Among 9 crystals of space group I-42m, one with an effective hole mass of 0.616 mₑ, within 0.030 mₑ, is sought. Candidates are calculated one at a time with PBE in VASP.

Earlier calculations supply the band gap of the candidates, which the table below collects.

```
candidate,band gap (eV)
GaInTl2Se4,0.69
Li3AsTe4,0.48
LaScAl2O6,3.06
NaScTi2O6,2.08
K2Li2HfTiN4,2.00
Zr2HfSnO8,3.62
SrLi2SnS4,2.46
Ga4As3P,0.50
Si7C,0.38
```

For crystals of space group I-42m, earlier results show that a larger band gap mostly goes with a larger effective hole mass, and this guides the choice.

The first candidate is NaScTi2O6, with an effective hole mass of 1.046 mₑ. Since the result is too high, Ga4As3P is taken next, with its smaller band gap of 0.50 eV. It gives 0.080 mₑ. The result is too low, which points to a larger band gap. The next candidate is therefore K2Li2HfTiN4, with a band gap of 2.00 eV, and it gives 1.033 mₑ. Since the result lies above the target, the next candidate should have a smaller band gap. The choice is GaInTl2Se4 (0.69 eV), giving 0.621 mₑ. This crystal is therefore the one sought, found after four runs.